At which biaxial strain in the (0001) plane does the volume per atom of InNi2Ag3 (P-6m2) reach 16.669 Å³, within 0.020 Å³? Calculations with SevenNet-l3i5 in SevenNet answer this. Only the values -1, 0, +1 and +2 % can be sampled in the calculations.

The search begins at 0 %, which gives 16.520 Å³. The value so far is too low. We know that stretching a crystal usually gives it more volume. The next run therefore used +2 %. It gave 16.835 Å³. A linear estimate from the last two runs puts the target near +0.9 %. The closest setting is +1 %. It gives 16.680 Å³. This is within the tolerance of the target. The search ends here.